Using PET-OMAD-S in UPET 0.3.1, I search for the biaxial strain in the (100) plane that gives Bi (Cmce) a density of 11.288 g/cm³, with a tolerance of 0.005 g/cm³. The workflow only runs at a fixed set of settings, so I can choose among -0.5, 0, +0.5 and +1 % and no other values.

My first run is at 0 % and gives 11.253 g/cm³.
At this point the result was too low. It is known that stretching a crystal usually lowers its density, so the next run used -0.5 % and gave 11.289 g/cm³.
The value is within the tolerance, which completes the search in two runs.
Between the runs, the value would pass exactly 11.288 g/cm³ near -0.486 %.